### Controlling the minimum direct gap of CsSnBr3 (cubic perovskite) with the biaxial strain in the (110) plane

Using GPAW 26.7.0 with GLLB-SC, we search for the biaxial strain in the (110) plane at which the minimum direct gap of CsSnBr3 (cubic perovskite) equals 1.161 eV to within 0.003 eV. The crystal structures used here had been relaxed beforehand with r2SCAN. We are restricted here to a fixed set of settings, namely -1, -0.5, 0, +0.5 and +1 %.

We start with 0 % and obtain 1.154 eV. The value is below the target. With only one run we cannot yet tell the direction, so we try -1 % next, which gives 1.004 eV. The direction was wrong, so we go to the other side, to +0.5 %. There the value is 1.171 eV. Between 0 % and +0.5 % there is no further setting to try, and the target of 1.161 eV sits between their results without either one being close enough. We therefore report 0 %, whose result of 1.154 eV is the closer one. If the value changed linearly between the two, the target would be reached at about +0.21 %.

For reference, here are all of these runs again, in the order in which they were made.

```json
[
  {"strain (%)": 0, "minimum direct gap (eV)": 1.154},
  {"strain (%)": -1, "minimum direct gap (eV)": 1.004},
  {"strain (%)": 0.5, "minimum direct gap (eV)": 1.171}
]
```